## Share of Hf replaced by Ti as a means to set the mean nearest-neighbour distance of HfO2 (P4_2/nmc)

This search seeks the share of Hf replaced by Ti at which the mean nearest-neighbour distance of HfO2 (P4_2/nmc) equals 1.9091 Å within 0.0020 Å, computed with MACE-MPA-0 in MACE 0.3.16. The accessible settings are restricted to 0, 25, 50 and 75 %.

At 75 %, the result is 1.9035 Å.

Since the first run used an end setting and fell short, the remaining candidates lie on one side only. The next run, at 25 %, gives 1.9841 Å.

Between 25 % and 75 % lies the target, and at 50 %, between them, the value is 1.9091 Å.

This is within tolerance, and the search ends.